The question is which of 10 crystals that contain thallium has a band gap of 2.610 eV, within 0.080 eV. The band gap is calculated with PW91 in SIESTA, for one candidate at a time. These calculations start from structures relaxed with PBE.

The candidates and their known values of mean atomic mass are shown below.

| candidate | structure | mean atomic mass (u) |
|---|---|---|
| TiTl2As2S6 | P-3 | 72.62 |
| Cs2TlBiI6 | Fm-3m | 144.06 |
| Cs2TlBiBr6 | Fm-3m | 115.86 |
| InTl | Imma | 159.60 |
| NbTl3Se4 | I-43m | 127.74 |
| V2Tl4O7 | P-3m1 | 79.34 |
| GaTlTeSe | P4/mbm | 120.17 |
| Tl3SbTe3 | R3m | 159.67 |
| Cs2TlBiF6 | Fm-3m | 79.32 |
| Cs2TlBiCl6 | Fm-3m | 89.19 |

Earlier work on crystals that contain thallium gives a rule. A higher mean atomic mass mostly means a smaller band gap. The search follows this rule. The search starts with Cs2TlBiBr6. It gives 1.738 eV. This lies below the target. A crystal with a lower mean atomic mass is tried next: Cs2TlBiCl6, at 89.19 u. The result is 2.191 eV. This falls short of the target. The next crystal, Cs2TlBiF6, has a lower mean atomic mass of 79.32 u. Its result is 3.142 eV. A linear estimate from the last two results places the target near a mean atomic mass of 84.84 u. The closest remaining candidate is V2Tl4O7 (79.34 u). It gives 2.612 eV. The value is close enough to 2.610 eV. This crystal is therefore the answer.